**Crystals of space group R-3m that contain selenium: finding a match for a target effective electron mass**

Out of 13 crystals of space group R-3m that contain selenium, which one has an effective electron mass of 0.242 mₑ, within 0.020 mₑ? We calculate effective electron mass one candidate at a time with r2SCAN in VASP 6.6.1. Let's start from what we have: the minimum direct gap of every candidate, known from earlier calculations.

<table>
<tr><th>candidate</th><th>minimum direct gap (eV)</th></tr>
<tr><td>Cs2CdSe2O6</td><td>4.5</td></tr>
<tr><td>K2CdSe2O6</td><td>4.7</td></tr>
<tr><td>Na2CdSe2O6</td><td>4.4</td></tr>
<tr><td>MgZnSe2</td><td>1.2</td></tr>
<tr><td>Rb2CdSe2O6</td><td>4.7</td></tr>
<tr><td>NaGaSe2</td><td>1.3</td></tr>
<tr><td>HgPb3Se4</td><td>0.7</td></tr>
<tr><td>CsLaSe2</td><td>2.8</td></tr>
<tr><td>NaTlSe2</td><td>0.6</td></tr>
<tr><td>AuIrSe2</td><td>1.4</td></tr>
<tr><td>Li3AgSe2</td><td>2.0</td></tr>
<tr><td>LaTlSe2</td><td>2.6</td></tr>
<tr><td>LiSbSe2</td><td>0.9</td></tr>
</table>

Earlier results for crystals of space group R-3m that contain selenium show that those with a larger minimum direct gap mostly have a larger effective electron mass. We can use that to guide the choice.

Our first calculation is for K2CdSe2O6, and it gives 0.679 mₑ.

Since the result is above the target, we pick Li3AgSe2 with its smaller minimum direct gap of 2.0 eV. That gives 0.477 mₑ.

Too high. Next is HgPb3Se4, whose minimum direct gap is smaller at 0.7 eV, and it gives 0.207 mₑ.

The linear estimate from the last two results says minimum direct gap should be about 0.9 eV. We take LiSbSe2, with 0.9 eV, the closest left, and get 0.204 mₑ.

So LiSbSe2 took us further from the target, even though minimum direct gap said otherwise. Minimum direct gap is only a rough guide, and the search continues. Since the result is below the target, we pick MgZnSe2 with its larger minimum direct gap of 1.2 eV. That gives 0.235 mₑ.

That's within the tolerance of the target, so we have found our crystal.